This section searches 15 crystals that contain yttrium for one with an effective electron mass of 1.544 mₑ. A deviation of 0.100 mₑ is allowed. Each candidate is calculated separately with PBE in CP2K. A relaxation with r2SCAN was done first. The calculations here use the resulting structures. The next table shows one value per candidate. It is the minimum direct gap, taken from earlier calculations.

| candidate | minimum direct gap (eV) |
|---|---|
| YScAlN3 (Pm) | 0.59 |
| Y2Mg3Bi4 (P-43m) | 1.25 |
| Y2TiSiO7 (Cm) | 4.41 |
| La2Y2Sc2O9 (P3m1) | 3.00 |
| LaY5Al2O12 (Cm) | 4.65 |
| Y2SiGeO7 (Cm) | 4.57 |
| YGaBN3 (P3m1) | 1.73 |
| YAl3O6 (R3) | 5.12 |
| Y3Al4N7 (C2/m) | 1.77 |
| Y3Ga4N7 (C2/m) | 1.77 |
| YSc2In3N6 (C2/m) | 2.00 |
| Ca2YNbO6 (Cc) | 3.49 |
| YScAlN3 (Amm2) | 0.41 |
| YHf2TaO8 (I-4) | 4.04 |
| Y2Mg3P4 (P-43m) | 1.83 |

We use a trend to guide the search. For crystals that contain yttrium, earlier results link a larger minimum direct gap to a larger effective electron mass in most cases.

I started with YScAlN3 (Pm). The calculation gives 0.332 mₑ.

The value lies below the target. A crystal with a larger minimum direct gap is therefore next. This is La2Y2Sc2O9, at 3.00 eV. The result is 1.507 mₑ.

The result lies within the tolerance. This crystal is the answer, found after two runs.